The question here is which of 12 crystals of four elements has a minimum direct gap of 0.843 eV, within 0.100 eV. The minimum direct gap is calculated with PBE in Quantum ESPRESSO, one candidate at a time.

The table below lists the formation energy of each candidate, taken from earlier calculations.

```json
[
  {"candidate": "Al3In2B3N8", "structure": "Pm", "formation energy (eV/atom)": -0.479},
  {"candidate": "Ba2CaMoO6", "structure": "Fm-3m", "formation energy (eV/atom)": -2.696},
  {"candidate": "Y6AlGaN8", "structure": "C2/m", "formation energy (eV/atom)": -1.332},
  {"candidate": "Ga2InB3N6", "structure": "P3m1", "formation energy (eV/atom)": -0.167},
  {"candidate": "Li2AlGaO4", "structure": "C222_1", "formation energy (eV/atom)": -2.346},
  {"candidate": "Zr2HfSiO8", "structure": "I-4", "formation energy (eV/atom)": -3.254},
  {"candidate": "Cs2ScAgCl6", "structure": "Fm-3m", "formation energy (eV/atom)": -1.839},
  {"candidate": "Mg2TiGeS6", "structure": "R3", "formation energy (eV/atom)": -0.951},
  {"candidate": "Al3InB2N6", "structure": "P3m1", "formation energy (eV/atom)": -0.652},
  {"candidate": "Ti2SnPbO6", "structure": "R32", "formation energy (eV/atom)": -2.239},
  {"candidate": "Mg3Cd2TeS4", "structure": "R3m", "formation energy (eV/atom)": -1.018},
  {"candidate": "CaLi3MnP3", "structure": "R-3", "formation energy (eV/atom)": -0.646}
]
```

Among crystals of four elements, a higher formation energy has mostly gone with a smaller minimum direct gap in earlier results. We use this to pick the next candidate.

The search begins with Li2AlGaO4, and the result is 3.862 eV.

The result lies above the target, so the search moves to a higher formation energy. Ga2InB3N6, at −0.167 eV/atom, gives 0.535 eV.

From a linear estimate based on the last two results, the target should lie at a formation energy of roughly −0.369 eV/atom. We take Al3In2B3N8, whose formation energy of −0.479 eV/atom is nearest, and get 0.901 eV.

This crystal is the one the search was for. It took three runs to find it.